**Searching crystals of space group P-3m1 for a wanted elastic constant C44**

This search goes through 13 crystals of space group P-3m1 to find an elastic constant C44 of 48.49 GPa, within 10.00 GPa. We calculate the elastic constant C44 with LDA in SIESTA for one crystal at a time.

The table below lists the mean nearest-neighbour distance of every candidate, taken from earlier calculations.

<table>
<tr><th>candidate</th><th>mean nearest-neighbour distance (Å)</th></tr>
<tr><td>ZrMoN2</td><td>2.1993</td></tr>
<tr><td>Ga2Ge2Se5</td><td>2.6365</td></tr>
<tr><td>PtSnS4</td><td>2.4809</td></tr>
<tr><td>TiMoN2</td><td>2.1165</td></tr>
<tr><td>In3Cu2</td><td>2.6811</td></tr>
<tr><td>HfMoN2</td><td>2.1938</td></tr>
<tr><td>BaAg2S2</td><td>2.6865</td></tr>
<tr><td>Al6Ni2Ru</td><td>2.4219</td></tr>
<tr><td>BaMg2Bi2</td><td>3.0494</td></tr>
<tr><td>AlIn2As3</td><td>2.7218</td></tr>
<tr><td>HfTiS4</td><td>2.4544</td></tr>
<tr><td>PtSn2S6</td><td>2.5188</td></tr>
<tr><td>ZrTiSe4</td><td>2.6043</td></tr>
</table>

To choose among the candidates, the search uses what earlier results show for crystals of space group P-3m1, namely that a larger mean nearest-neighbour distance mostly comes with a lower elastic constant C44.

A first calculation for ZrMoN2 yields 244.87 GPa.

Since the value is too high, we choose In3Cu2, with a larger mean nearest-neighbour distance of 2.6811 Å. The calculation gives 10.86 GPa.

The last two points, on a straight line, place the target near a mean nearest-neighbour distance of 2.6036 Å. We choose ZrTiSe4, whose mean nearest-neighbour distance of 2.6043 Å comes closest, and obtain 20.09 GPa.

A linear estimate gives a mean nearest-neighbour distance of about 2.3680 Å. Al6Ni2Ru comes nearest among the remaining candidates, with 2.4219 Å, and its result is 50.01 GPa.

With this result, the search has found the crystal it needs.